Among 12 crystals of space group P4/mmm, one with a Young's modulus of 96.3 GPa (tolerance 9.0 GPa) is sought. Candidates are calculated one by one using SevenNet-0 in SevenNet.

Table of mean nearest-neighbour distances for all candidates, taken from earlier calculations:

\begin{tabular}{lr}
\hline
candidate & mean nearest-neighbour distance (Å) \\
\hline
CsLaPb2O6 & 2.3346 \\
K2IBr & 3.5962 \\
Sr2HfTiO6 & 2.1552 \\
CeLuSn6 & 3.2711 \\
Cs2CaV4O12 & 1.9176 \\
Al2RhRu & 2.5777 \\
LuAl2BiO6 & 2.0153 \\
Ca2VNiO6 & 2.0174 \\
Y2CoSn8 & 2.9915 \\
SnPb3S4 & 2.9624 \\
NiCu2Ag & 2.6394 \\
Sr2TaSnO6 & 2.2111 \\
\hline
\end{tabular}

In earlier results for crystals of space group P4/mmm, mean nearest-neighbour distances and Young's moduli mostly moved in opposite directions: a larger mean nearest-neighbour distance, a lower Young's modulus. This trend guides the selection here.

The first candidate is CeLuSn6. Its Young's modulus comes out as 22.7 GPa.

Since the result is below target, Y2CoSn8 is chosen for its smaller mean nearest-neighbour distance of 2.9915 Å. It gives 26.0 GPa.

This is too low, so a crystal with a smaller mean nearest-neighbour distance is next: Al2RhRu, with 2.5777 Å. It gives 156.6 GPa.

A straight line through the two latest points meets the target near a mean nearest-neighbour distance of 2.7688 Å, so NiCu2Ag (2.6394 Å) is chosen. Result: 93.0 GPa.

That matches the target of 96.3 GPa, so this crystal is the one sought. The search is complete after four runs.